Using PET-OMat-S in UPET, we calculate the volume per atom of AlIn5As6 (Cm) at several values of the strain along [100] under uniaxial stress until it reaches 28.75 Å³, within 0.04 Å³. Calculations are available only at -3, -1.5, 0, +1.5 and +3 %, so the answer has to be chosen from among these settings.

A first calculation at 0 % yields 28.54 Å³. We know that stretching a crystal usually gives it more volume. With the value so far too low, this tells us to continue with +1.5 %, and that run yields 28.77 Å³. This meets the target of 28.75 Å³ within the tolerance, which ends the search.